# Strain along [111] under uniaxial stress and the mean nearest-neighbour distance of CdTe (zinc blende): locating a target value

Exercise: at which strain along [111] under uniaxial stress does the mean nearest-neighbour distance of CdTe (zinc blende) reach 2.8128 Å, within 0.0004 Å? We answer this with calculations using PBEsol in VASP. A calculation is possible at -1, -0.5, 0, +0.5 and +1 %, but at no other setting.

The first run is at 0 %. It gives 2.8117 Å.

The value so far is too low. We know that stretching a crystal usually moves its atoms apart. So the next setting is +0.5 %, on the side this points to. It gives 2.8128 Å.

This is within the tolerance, so the search ends.